At what pressure does the Fermi velocity of ZnCu (CsCl type) come to 13.45 ×10⁵ m/s, within 0.01 ×10⁵ m/s? To answer this, we carried out PBE calculations with Quantum ESPRESSO. The setting can take only the values 0, 2.5, 5, 7.5 and 10 GPa, and no other values were available for the calculations.

Starting at 0 GPa, we obtain 13.40 ×10⁵ m/s. Because the first run was made at an extreme setting and its value came out too low, the search can move in one direction only. With 2.5 GPa, the result is 13.45 ×10⁵ m/s. This is within the tolerance of the target, and the search ends here.